For ZnGeAs2 (I-42d), the aim is a mean nearest-neighbour distance of 2.3792 Å, within 0.0020 Å. The question is what share of As replaced by P gets there, and r2SCAN calculations in VASP 6.6.1 answer it. Not every setting is open to calculation. Runs can be carried out at 0, 25, 50, 75 and 100 % only.

The search opens at 75 %, with a result of 2.3515 Å. This lies below the target. A second run at 25 % is needed to find the direction, and it gives 2.3859 Å. The runs at 25 % and 75 % enclose the target, so the search moves to 50 %, between them, where the value is 2.3751 Å. The two neighbouring settings 25 % and 50 % straddle the target of 2.3792 Å, but neither result is close enough to count. The smaller miss belongs to 50 %, with 2.3751 Å. Joining the two results with a straight line puts the target at about 41 %.